The aim is to find the biaxial strain in the (11-20) plane that brings the minimum direct gap of Zn3CdSe2S2 (R3m) to 1.062 eV, to within 0.020 eV. Each run is a calculation with PBEsol in the unnamed code. Calculations are available only at -1.2, 0, +1.2 and +2.4 %.

At 0 %, the first calculation gives 1.212 eV. As the value exceeds the target and the direction is not yet known, the next run is at +2.4 %. It gives 0.927 eV. A linear estimate from the two latest runs gives about +1.3 %. Running at +1.2 %, the closest available setting, yields 1.075 eV. The result is within the tolerance, and with that the search is complete after three runs.